At which pressure does Ta2ZnO6 (C2/m) have a mean nearest-neighbour distance of 1.8525 Å, to within 0.0010 Å? Calculations with PBEsol in SIESTA are used to answer this. The available settings are 0, 5, 10, 15 and 20 GPa, and runs at settings in between are not possible.

Starting at 10 GPa, the calculation gives 1.8617 Å. Our value at this stage is too high, and pressure usually brings the atoms closer together. The next setting is therefore 15 GPa, with a result of 1.8560 Å. A straight line through the last two runs reaches the target at about 18.1 GPa. The nearest available setting is 20 GPa, which gives 1.8519 Å. The search is complete after three runs, since the value meets the tolerance.

Below, the runs described in this report are given in the order in which they were performed.

```
pressure (GPa)  mean nearest-neighbour distance (Å)
10                                           1.8617
15                                           1.8560
20                                           1.8519
```